Calculations with PBEsol in ABINIT locate the pressure at which the minimum direct gap of Ga3AlAs4 (P-43m) comes to 0.922 eV, accepting a deviation of 0.020 eV. We compute this quantity only at 0, 2, 4 and 6 GPa.

A first calculation at 0 GPa gives 0.734 eV. The search starts at one end of the range, where the value turns out too low. The remaining settings all lie on one side, and the run with 4 GPa returns 1.084 eV. Drawing a straight line through the two latest results places the target at about 2.1 GPa. At the nearest setting, 2 GPa, we find 0.919 eV. The result meets the tolerance, and no further runs are needed.